**Search over share of As replaced by P for a target formation energy in ZrAs2 (Pnma)**

For ZrAs2 (Pnma), we searched for the share of As replaced by P at which the formation energy equals -1.097 eV/atom to within 0.009 eV/atom, using PBEsol as implemented in VASP. Runs could be performed only at 0, 37.5, 50, 87.5 and 100 %.

Starting at 0 %, we obtain -0.921 eV/atom. Because the first run was made at an extreme setting and its value came out too high, the search can move in one direction only. With 37.5 %, the result is -0.974 eV/atom. Moving in the same direction, but further, to 87.5 %, gives -1.057 eV/atom. The last step helped but was not large enough. A run further on, at 100 %, gives -1.094 eV/atom. This is within the tolerance, so the search is complete.